# Search across crystals that contain nitrogen for a given band gap

This workflow searches 10 crystals that contain nitrogen for a band gap of 1.02 eV, accepting results within 0.08 eV. Each candidate is calculated in turn with rev-vdW-DF2 in Quantum ESPRESSO.

The candidates and their mean nearest-neighbour distance, as found in earlier calculations, are as follows.

| candidate | structure | mean nearest-neighbour distance (Å) |
|---|---|---|
| BN | WC type | 1.813 |
| AlB4N5 | Cm | 1.469 |
| B2PN | P-3m1 | 1.931 |
| AlGa2B3N6 | P3m1 | 1.771 |
| B6AsN5 | P-62m | 1.512 |
| AlB2N3 | R-3c | 1.522 |
| AlB3P2N2 | P-6m2 | 1.770 |
| GaBAsN | Amm2 | 1.685 |
| GaB5Sb3N3 | P-6m2 | 1.986 |
| B3AsN2 | R32 | 1.556 |

The choice of candidate is guided by earlier results for crystals that contain nitrogen: in these, the mean nearest-neighbour distance and band gap mostly move in opposite directions, so a larger mean nearest-neighbour distance points to a smaller band gap.

The first candidate is GaB5Sb3N3, with a calculated band gap of 0.00 eV. Since the value is too low, AlGa2B3N6 is tried next because of its smaller mean nearest-neighbour distance of 1.771 Å. Its result is 0.00 eV. Too low. The next choice is B3AsN2, whose mean nearest-neighbour distance of 1.556 Å is smaller, and it yields 1.03 eV. This crystal meets the target of 1.02 eV, which concludes the search after three runs.